Picking out one of the crystals of space group C2/m by its minimum direct gap

The question is which of 12 crystals of space group C2/m reaches a minimum direct gap of 0.772 eV, give or take 0.100 eV. Each candidate gets its own vdW-DF-C09 calculation in SIESTA 5.4.2.

Earlier calculations give us the mean nearest-neighbour distance for each candidate, listed here:

| candidate | mean nearest-neighbour distance (Å) |
|---|---|
| Si3GeO8 | 1.79 |
| Hf2Al2O7 | 1.83 |
| NaN3 | 1.52 |
| CdSn3O4 | 2.22 |
| ZrHf2Se6 | 2.67 |
| Si3SnO8 | 1.82 |
| PSeS | 2.27 |
| Sr2HfTiO6 | 2.09 |
| BiSeS | 2.60 |
| Si3CO8 | 1.67 |
| Zr2SiGeO8 | 1.88 |
| Sn3Se2S4 | 2.63 |

For crystals of space group C2/m, a larger mean nearest-neighbour distance has mostly gone with a smaller minimum direct gap in earlier results, so that's a useful guide here.

Our first calculation is for Hf2Al2O7, and it gives 3.230 eV. Since the result is above the target, we pick Sn3Se2S4 with its larger mean nearest-neighbour distance of 2.63 Å. That gives 0.825 eV. So this is the crystal we were looking for.